At which pressure does the mean nearest-neighbour distance of Hg2O (Pn-3m) come to 2.228 Å? The tolerance is 0.001 Å. To answer this, I ran r2SCAN calculations in VASP. We were limited to runs at 0, 0.5, 1, 1.5 and 2 GPa.

The first calculation is at 0 GPa. The result is 2.248 Å. So far the result is too high. Since pressure usually brings the atoms closer together, the next setting should be 1 GPa. The run with 1 GPa gives 2.234 Å. Following a straight line through the last two points, the target lies near 1.43 GPa. The next run is therefore at 1.5 GPa. It gives 2.228 Å. The result matches 2.228 Å within the tolerance. So the search stops after three runs.